# Adjustment of biaxial strain in the (100) plane to obtain a prescribed in-plane stress for ScAlSi2O7 (C2)

This section describes a search for the biaxial strain in the (100) plane that brings the in-plane stress of ScAlSi2O7 (C2) to -4.2 GPa, with a tolerance of 0.4 GPa. All runs use rigid-ion Morse in LAMMPS. Runs are restricted to the settings -1.5, -0.75, +0.75 and +1.5 %.

The initial setting is -0.75 %, for which the calculation gives -2.1 GPa.

The value obtained so far is too high. Since more stretching needs more tensile stress, the next run is made with -1.5 %, which gives -4.0 GPa.

This result is accepted as within the tolerance, and the search is concluded.